## Finding a crystal with a given ionisation energy among films that contain nitrogen

Which of 13 films that contain nitrogen has an ionisation energy of 4.712 eV, within 0.060 eV? We calculate the ionisation energy one candidate at a time with PBE in VASP. Below, each candidate is listed with its mean nearest-neighbour distance from earlier calculations.

| candidate | crystal structure | film | mean nearest-neighbour distance (Å) |
|---|---|---|---|
| Sc2AlInN4(010) | C2/m | 7.9 Å | 2.06 |
| Nb3N5(001) | Cmcm | 15.5 Å | 1.97 |
| Ta3N5(001) | Cmcm | 10.3 Å | 1.96 |
| YSc2Al2N5(100) | C2/m | 13.8 Å | 2.04 |
| AlGaPN(11-20) | P3m1 | 5.2 Å | 2.00 |
| Al2GaB3P3N3(10-10) | P31m | 4.8 Å | 1.69 |
| HfGeN2O(010) | Cc | 12.5 Å | 1.83 |
| Al2BN3(100) | Cmc2_1 | 8.9 Å | 1.69 |
| MgSiN2(11-20) | R3m | 9.3 Å | 1.78 |
| AlGa2N3(010) | Imm2 | 4.8 Å | 1.87 |
| AlB2N3(100) | I-4m2 | 4.1 Å | 1.59 |
| Y2ScAlN4(11-20) | R-3m | 6.6 Å | 2.04 |
| LiZnN(110) | – | 10 Å, Li at the surface | 2.07 |

For films that contain nitrogen, earlier results mostly pair a larger mean nearest-neighbour distance with a lower ionisation energy. Candidates are picked with this in mind.

We start with LiZnN(110), which gives 3.741 eV. Since the result falls short, the next pick has a smaller mean nearest-neighbour distance: HfGeN2O(010) at 1.83 Å, yielding 4.552 eV. A linear estimate based on the last two results gives a mean nearest-neighbour distance of about 1.78 Å. Of the remaining crystals, MgSiN2(11-20) is closest at 1.78 Å, and its result is 4.733 eV. Here the search ends, since this is the crystal that was looked for.